ZnS (zinc blende): bulk modulus against share of Zn replaced by Be

The task is to determine the share of Zn replaced by Be that brings the bulk modulus of ZnS (zinc blende) to 78.66 GPa, allowing a deviation of 0.90 GPa. Each run is a PBEsol calculation in VASP. Consider only 0, 25, 50, 75 and 100 %, since runs at any other setting are not possible here.

Start with 50 %. The result is 87.50 GPa. This is too high. One run does not show which direction lowers the value, so a second run is made at 100 %. It gives 96.91 GPa.

A linear estimate based on the last two runs gives about 3 %. At 0 %, the nearest available setting, the result is 79.21 GPa. This lies within the tolerance, and the search ends.

The following table lists each run in turn, from first to last.

| share replaced (%) | bulk modulus (GPa) |
|---|---|
| 50 | 87.50 |
| 100 | 96.91 |
| 0 | 79.21 |